At which share of Fe replaced by Al does the volume per atom of Fe2CoNi (P4/mmm) reach 11.40 Å³, within 0.03 Å³? Calculations with PBEsol in VASP 6.6.1 are used to find out. The available settings are limited to 0, 25, 50, 75 and 100 %.

First up is 25 %, giving 11.11 Å³. The result falls short of the target. To see which way to go, a second run at 0 % follows, giving 10.98 Å³.

A straight line through the last two runs reaches the target at about 81 %. The nearest available setting is 75 %, which gives 11.42 Å³. This is close enough to 11.40 Å³, and the search ends.